# Matching a target Debye temperature across crystals that contain zinc

Among 12 crystals that contain zinc, we look for a Debye temperature of 172.5 K, within 10.0 K. One candidate at a time, PBEsol calculations in the unnamed code give the Debye temperature.

The known mean atomic mass of every candidate appears in the following table.

```
candidate,structure,mean atomic mass (u)
Zn6Se5S,C2/m,68
ZnSnO3,R3c,46
MgZnCd2Te4,I-4,103
ZnGaCuIr,I-4m2,98
Mg4Zn2Te3S3,Cm,59
ZnCdHgO3,C2/m,71
ZnHg3Se4,Cm,123
ZnHg3Te2SeS,Cm,129
ZnCdC2N4,P-3m1,32
Y3Mg2Zn,P-3m1,63
ZnAg2GeSe2S2,Fmm2,72
KZnF3,cubic perovskite,32
```

Earlier results for crystals that contain zinc suggest a rule of thumb. If the mean atomic mass is higher, the Debye temperature is mostly lower, and this steers the search. We start with ZnAg2GeSe2S2, which gives 226.4 K. Too high, so we pick ZnGaCuIr, with a higher mean atomic mass of 98 u, and get 310.8 K. The result for ZnGaCuIr moves away from the target, against the rule of thumb, so the mean atomic mass does not decide everything. We need a lower result, so we take ZnHg3Te2SeS, with a higher mean atomic mass of 129 u. The calculation gives 160.3 K. A straight line through the last two results puts the target at a mean atomic mass of about 126 u. Of the crystals left, ZnHg3Se4 comes nearest, with 123 u. It gives 163.0 K. This crystal meets the target of 172.5 K, so the search ends after four runs.